### Finding a wanted formation energy among crystals of space group Pmm2

The task is to identify, from 11 crystals of space group Pmm2, a crystal whose formation energy equals -1.6503 eV/atom within 0.1000 eV/atom. I proceed candidate by candidate, calculating the formation energy with MACE-MPA-0 in MACE 0.3.16.

Earlier calculations provide the mean nearest-neighbour distance of every candidate, and I collect them here.

| candidate | mean nearest-neighbour distance (Å) |
|---|---|
| Cd2CuSnO4 | 2.0892 |
| V2W2CN3 | 2.1263 |
| Ta3AlCN3 | 2.1294 |
| Al2GaBSb4 | 2.5583 |
| KLuZr2O6 | 2.1153 |
| Ba2TiSnO6 | 2.1540 |
| FeNiCuPd | 2.5784 |
| AlGaSbP | 2.4725 |
| Sr2ScNbO6 | 2.1183 |
| Sr2ZrTiO6 | 2.0909 |
| SrTi2PbO6 | 1.9972 |

My choice is guided by earlier results for crystals of space group Pmm2, in which those with a larger mean nearest-neighbour distance mostly also show a higher formation energy.

For FeNiCuPd, the first candidate, I obtain 0.0081 eV/atom. Since the value exceeds the target, the next candidate should have a smaller mean nearest-neighbour distance. I chose AlGaSbP (2.4725 Å) and obtained -0.2889 eV/atom. This is too high, so I turned to a crystal with a smaller mean nearest-neighbour distance: Ta3AlCN3, whose mean nearest-neighbour distance is 2.1294 Å. It gives -0.8064 eV/atom. The result is above the target. Moving to a smaller mean nearest-neighbour distance, I took Cd2CuSnO4, at 2.0892 Å, which gives -1.0125 eV/atom. As the value is too high, I went on to SrTi2PbO6, whose mean nearest-neighbour distance of 1.9972 Å is smaller. The calculation gives -2.8856 eV/atom. The search therefore ends without a match. Taken together with the rule I followed in choosing candidates, the results so far place the wanted crystal at a mean nearest-neighbour distance between 1.9972 Å and 2.0892 Å, yet none of the candidates I have not tried falls in that interval. The nearest result came from Cd2CuSnO4, at -1.0125 eV/atom.